### Finding a crystal with a target ionisation energy among films with (110) faces

The task is to find an ionisation energy of 6.251 eV, within 0.100 eV, among 13 films with (110) faces. Candidates are calculated one at a time using PBE0@PBE in GPAW. Before these calculations, all structures were relaxed with a different method, PBEsol.

Earlier calculations already provide the band gap for every candidate, listed here.

| candidate | crystal structure | film | band gap (eV) |
|---|---|---|---|
| Ta2O5(110) | Cmmm | 7.3 Å | 5.31 |
| InAlN2(110) | I-42d | 8.3 Å | 2.71 |
| CsI(110) | CsCl type | 19.1 Å | 5.20 |
| ZnSe2(110) | Pa-3 | 6.6 Å | 2.40 |
| AgI(110) | rock salt | 12.7 Å | 2.59 |
| HfSiO4(110) | I4_1/amd | 9.3 Å | 7.06 |
| MgSiN2(110) | I-42d | 9.8 Å | 4.67 |
| ZrHfO4(110) | I4_1/a | 3.6 Å | 6.30 |
| BaSrO2(110) | P4/mmm | 8.0 Å | 3.83 |
| BaCdTe2(110) | – | 10 Å, Cd at the surface | 1.57 |
| MgWO4(110) | I4_1/amd | 7.1 Å | 6.28 |
| SiCO4(110) | C222_1 | 13.3 Å | 5.95 |
| MgO(110) | rock salt | 13.4 Å | 4.45 |

The choice is guided by earlier results for films with (110) faces: where the band gap is larger, the ionisation energy is mostly higher as well.

We begin with Ta2O5(110), which gives 8.223 eV.

Too high. The next choice is InAlN2(110), whose band gap of 2.71 eV is smaller, and its result is 6.462 eV.

A straight line through the last two results puts the target at a band gap of about 2.40 eV. Of the remaining candidates, ZnSe2(110) comes nearest (2.40 eV), and it gives 5.999 eV.

The result falls short of the target. We move to a larger band gap and take AgI(110) (2.59 eV), which yields 6.314 eV.

This crystal falls within the tolerance and is therefore the match. The search took four runs.